**Searching crystals of three elements for a given shear modulus**

The question addressed here is which of 9 crystals of three elements reaches a shear modulus of 13.4 GPa, allowing a deviation of 1.0 GPa. Candidates were calculated singly with PBE+D4 in CP2K.

The table below gives, for each candidate, the volume per atom obtained in earlier calculations.

<table>
<tr><th>candidate</th><th>volume per atom (Å³)</th></tr>
<tr><td>CaCdI4 (P2/m)</td><td>37.477</td></tr>
<tr><td>CsRb3H4 (Pm-3m)</td><td>28.024</td></tr>
<tr><td>Cs3RbH4 (Pm-3m)</td><td>30.458</td></tr>
<tr><td>In3AsP2 (Imm2)</td><td>26.735</td></tr>
<tr><td>Al2GaAs3 (P3m1)</td><td>22.860</td></tr>
<tr><td>CaCdCl4 (P2/m)</td><td>26.126</td></tr>
<tr><td>Al3AsP2 (Imm2)</td><td>21.102</td></tr>
<tr><td>As2Te2Se (R-3m)</td><td>25.834</td></tr>
<tr><td>MgZnSe2 (R3m)</td><td>24.734</td></tr>
</table>

The selection is guided by earlier results for crystals of three elements: in these, a larger volume per atom mostly goes with a lower shear modulus.

The first candidate is Al3AsP2, whose shear modulus comes out as 46.2 GPa. The value lies above the target. CsRb3H4, whose volume per atom is larger at 28.024 Å³, is therefore calculated next and gives 9.0 GPa. The last two results define a straight line. It reaches the target at a volume per atom of about 27.205 Å³. Among those left, In3AsP2 is closest, at 26.735 Å³, and gives 29.1 GPa. With three runs completed, the search is closed without a result. The wanted crystal is expected to have a volume per atom somewhere between 26.735 Å³ and 28.024 Å³, according to the results and the rule followed throughout, and no untried candidate meets this condition. The closest value was 9.0 GPa, found for CsRb3H4.